Tuning the minimum direct gap of SnPbB12 (P4/mmm) by pressure

The aim is to find the pressure that brings the minimum direct gap of SnPbB12 (P4/mmm) to 0.895 eV, to within 0.004 eV. Calculations use PW91 in GPAW 26.7.0. The structures had been relaxed beforehand with PBE. We can run at 0, 3, 6 and 12 GPa only.

We start at 0 GPa and obtain 0.807 eV. Since the opening run used a limiting setting and its value was too low, only one side is left to try. Running 3 GPa next gives 0.831 eV. Linearly, the last two runs point to about 11.0 GPa. Running at 12 GPa, the nearest available, yields 0.897 eV. The target of 0.895 eV is thus met within the tolerance after three runs.